This entry searches 10 crystals of four elements for a minimum direct gap of 2.6 eV. A deviation of 0.2 eV is accepted. Each candidate is calculated in turn with r2SCAN in GPAW.

The mean nearest-neighbour distance of every candidate is known from earlier calculations. It is listed below.

```
candidate            mean nearest-neighbour distance (Å)
Na2Li2TeSe (R3m)                                  2.8342
SiGeN2O (Cc)                                      1.6985
HfZnTl2S4 (C2/m)                                  2.6300
HfTiPb2O6 (R3m)                                   2.0577
In5CuSe4S4 (Cmm2)                                 2.4628
AlGaSbAs (P3m1)                                   2.5162
Cd2Hg2SeS3 (P3m1)                                 2.5711
MgSn2Pb3Se6 (P3m1)                                2.9781
Na3ScCl4F2 (I4/mmm)                               2.3481
Ba3HfSn2O9 (P4/mmm)                               2.2382
```

Earlier results for crystals of four elements show a trend. Those with a larger mean nearest-neighbour distance mostly have a smaller minimum direct gap. This guides the choice of candidate.

1. The calculation for Cd2Hg2SeS3 comes first. Its minimum direct gap is 0.4 eV.
2. The result falls short. Next comes HfTiPb2O6, with a smaller mean nearest-neighbour distance of 2.0577 Å. The calculation gives 3.1 eV.
3. If the last two results are joined by a straight line, the target corresponds to a mean nearest-neighbour distance of roughly 2.1528 Å. Among those not yet calculated, Ba3HfSn2O9 (2.2382 Å) is nearest, and the result is 2.6 eV.

This crystal is the one that was looked for.